# Which of the crystals of three elements has the wanted effective electron mass

Which of 11 crystals of three elements has an effective electron mass of 0.591 mₑ, within 0.020 mₑ? The effective electron mass is calculated for one candidate at a time, with LDA in CP2K 2026.2. The geometry was not relaxed here. That step used PBE+D3(BJ) beforehand.

The minimum direct gap of every candidate is known from earlier calculations. Here they are.

| candidate | structure | minimum direct gap (eV) |
|---|---|---|
| GaInS2 | P-3m1 | 0.67 |
| AlB7N8 | Amm2 | 2.82 |
| B4PN3 | Imm2 | 1.27 |
| GaInS2 | P6_3mc | 0.70 |
| Sn2SeS3 | Pmc2_1 | 0.63 |
| Bi4Te3Se3 | Pm | 0.55 |
| MgCdI4 | C2/m | 2.39 |
| Hg6Si2O7 | C2/m | 1.44 |
| ScB7N8 | Amm2 | 1.58 |
| ScHS2 | Cmc2_1 | 1.49 |
| CuTe2Cl | P2_1/c | 0.62 |

Earlier results for crystals of three elements show a trend. Those with a larger minimum direct gap mostly have a larger effective electron mass. This guides the choice.

Candidate one is MgCdI4. Its calculated effective electron mass is 0.464 mₑ. This falls short. A larger minimum direct gap should help, so AlB7N8 is tried. Its minimum direct gap is 2.82 eV, its result 0.579 mₑ. This is close enough to 0.591 mₑ. The answer is AlB7N8, with 0.579 mₑ, after two runs.